Task: find which of 17 films that contain zinc has an ionisation energy of 6.171 eV, within 0.100 eV. The ionisation energy is calculated for one candidate at a time with PBEsol in Quantum ESPRESSO 7.5. The following mean nearest-neighbour distances come from earlier calculations on the candidates.

| candidate | crystal structure | film | mean nearest-neighbour distance (Å) |
|---|---|---|---|
| TiZnO3(11-20) | R-3 | 7.6 Å | 1.8809 |
| ZnSnO3(0001) | R-3 | 14.0 Å | 1.9934 |
| MgZn2P2(11-20) | P-3m1 | 3.9 Å | 2.3909 |
| ZnS(11-20) | R3m | 5.7 Å | 2.2624 |
| Zn6Te5Se(100) | C2 | 6.4 Å | 2.5242 |
| ZnSb2O6(100) | P4_2/mnm | 7.0 Å | 1.9620 |
| Mg3ZnO4(010) | C2/m | 6.0 Å | 1.9931 |
| ZnCdTe2(110) | I-42d | 4.5 Å | 2.6155 |
| Na2ZnGeO4(110) | C222_1 | 10.9 Å | 1.8979 |
| MgZnCdTe3(10-10) | P6_3mc | 3.9 Å | 2.6581 |
| ZnBeHgTe3(010) | Cm | 6.4 Å | 2.4987 |
| ZnCdO2(11-20) | P3m1 | 6.8 Å | 1.9647 |
| Zn2GeO4(110) | I-42d | 5.0 Å | 1.7986 |
| ZnCdHgTe3(100) | Imm2 | 4.5 Å | 2.6647 |
| ZnSiN2(010) | Pna2_1 | 6.2 Å | 1.7554 |
| ZnCl2(010) | Pna2_1 | 7.8 Å | 2.2007 |
| Zn2CdSe3(11-20) | P3m1 | 6.1 Å | 2.4312 |

In earlier results on films that contain zinc, mean nearest-neighbour distances and ionisation energies mostly move in opposite directions, a larger mean nearest-neighbour distance going with a lower ionisation energy. The search relies on this.

First, ZnCdHgTe3(100) is calculated. Its ionisation energy is 5.143 eV. Next, with a smaller mean nearest-neighbour distance: MgZn2P2(11-20) (2.3909 Å), giving 5.098 eV. The step to MgZn2P2(11-20) led away from the target, which shows that mean nearest-neighbour distance is only a rough guide. The search proceeds. Next, with a smaller mean nearest-neighbour distance: ZnSnO3(0001) (1.9934 Å), giving 6.956 eV. From a straight line through the last two runs, the target lies near a mean nearest-neighbour distance of 2.1613 Å. ZnCl2(010) (2.2007 Å) is nearest among the rest and gives 7.535 eV. ZnCl2(010) runs against the heuristic: its result lies further from the target. Other factors than mean nearest-neighbour distance matter, so the search continues. Next, with a larger mean nearest-neighbour distance: ZnS(11-20) (2.2624 Å), giving 6.137 eV. ZnS(11-20) meets the target with 6.137 eV.